I searched for the biaxial strain in the (001) plane that gave LiC (Immm) a minimum direct gap of 4.88 eV within 0.02 eV, calculating each setting with HSE06@PBE in GPAW 26.7.0. All structures had been relaxed with PBEsol first, and the calculations here were done on those. The calculations could only be run at 0, +1.5, +3 and +4.5 %.

Starting at 0 %, I got 4.57 eV. The result from the first run, made at an end setting, was too low. Because no setting existed past that end, the search could only continue in one direction, and +3 % gave 4.82 eV.

The last step had gone the right way but not far enough, so the next run was at +4.5 %, further on. It gave 4.89 eV. The result was within the tolerance, which ended the search after three runs.